**The formation energy of crystals of space group P-6m2 that contain arsenic: locating a target value**

Which crystal has a formation energy of −0.738 eV/atom, within 0.060 eV/atom? There are 13 crystals of space group P-6m2 that contain arsenic to choose from. We calculate the formation energy for one at a time, with PBEsol in VASP.

Earlier calculations give the volume per atom of each candidate. They are listed below.

```
candidate    volume per atom (Å³)
TbGaAs                     20.847
Y2BeAs2Te                  28.712
CuHg4As3                   22.099
CaLa3As3S                  32.261
TaMn6Al3As3                13.497
Zn3GaAs2P                  19.553
RbSr2AsI2                  38.162
Ca2AsBr                    32.174
Zn3TlAs2P                  21.148
CaCdAsI                    33.521
Sc2InAs2P                  26.265
Al2SbAs                    20.529
Cs2YAsSe                   42.609
```

What do earlier results tell us? For crystals of space group P-6m2 that contain arsenic, the formation energy is mostly lower when the volume per atom is larger. We pick candidates with this in mind. The first candidate is Zn3GaAs2P. Its formation energy comes out as 0.017 eV/atom. Too high. We move to a larger volume per atom and choose Ca2AsBr (32.174 Å³). This gives −1.421 eV/atom. By a linear estimate, the target needs a volume per atom of about 26.179 Å³. The nearest crystal left is Sc2InAs2P, with 26.265 Å³. Its value is −0.508 eV/atom. A linear estimate from the last two results gives a volume per atom of about 27.754 Å³. Among the crystals left, Y2BeAs2Te is nearest, at 28.712 Å³. There we get −0.796 eV/atom. This crystal is the one we were looking for.